It is asked at which share of S replaced by Te the band gap of Zn4CdSe2S3 (R3m) reaches 2.47 eV, within 0.07 eV. The question is answered by calculations with HSE06@PBE in GPAW. The crystal structures had been relaxed beforehand with LDA. The settings open to calculation are restricted to 0, 16.7, 50, 83.3 and 100 %.

The first run, at 83.3 %, gives 1.42 eV. This value is too low. Since a single run does not show in which direction to proceed, a second run is made at 50 %. It gives 1.58 eV. Although the value moved towards the target, it did not reach it. The setting is therefore taken further, to 0 %, which gives 2.48 eV. This is within the tolerance, and the search ends.